The band gap as a criterion for choosing among crystals that contain zinc

We seek, among 15 crystals that contain zinc, a crystal whose band gap is 2.57 eV, to within 0.10 eV. Candidates are calculated one after another with PBEsol in GPAW.

For each candidate, the formation energy is already known from previous calculations. The table below shows these values.

| candidate | structure | formation energy (eV/atom) |
|---|---|---|
| ZnSiO3 | Imm2 | -2.137 |
| ZnCd2Ge | F-43m | 0.204 |
| CdZnS2 | R3m | -0.705 |
| LiZn | R-3m | -0.080 |
| Zn2CdO3 | I4/mmm | -1.186 |
| ZnSiCS | R3m | -0.190 |
| ZnSiS3 | Cc | -0.672 |
| BaZn2As2 | I4/mmm | -0.647 |
| Mg5ZnO6 | P-6m2 | -2.486 |
| Zn2HgSeS2 | P3m1 | -0.548 |
| ZnGe2SnO7 | C2 | -1.629 |
| ZnBeSe2 | P3m1 | -0.695 |
| Zn2BeHg3S6 | Cm | -0.492 |
| Zn3Pb3Se5S | P3m1 | -0.464 |
| ScZnCdCuS4 | I-4 | -0.941 |

Among crystals that contain zinc, a higher formation energy has in earlier results mostly gone together with a smaller band gap. The search draws on this tendency.

We begin with Zn2CdO3, which gives 0.00 eV. The result falls short of the target. We therefore turn to ZnSiO3, whose formation energy of -2.137 eV/atom is lower. Its value is 2.51 eV. With this result the target is met within the tolerance. This crystal is the answer, and the search took two runs.